Among 11 crystals of space group I4_1md, find one with a density of 11.966 g/cm³ to within 0.300 g/cm³. Each candidate needs its own PBEsol calculation in SIESTA. For each candidate we already have the mean atomic mass:

```
candidate  mean atomic mass (u)
LaAlGe                       80
SiGeO4                       27
NbRhO4                       43
RhSbO4                       48
HfTiO4                       48
WAs                         129
Ga2TeS2                      66
TaS                         107
TaAlO4                       45
TaBi                        195
NbAs                         84
```

We use a rule from earlier results for crystals of space group I4_1md. A higher mean atomic mass usually comes with a higher density. This guides the choice.

Start with Ga2TeS2. The calculated density is 4.328 g/cm³.

The value falls short. We choose TaBi next, since its mean atomic mass, 195 u, is higher. It gives 14.298 g/cm³.

Too high. The next candidate should have a lower mean atomic mass. We take WAs (129 u), which gives 13.219 g/cm³.

This is above the target. Next comes TaS, whose mean atomic mass is lower: 107 u. It gives 11.803 g/cm³.

The search ends here. This crystal is the one.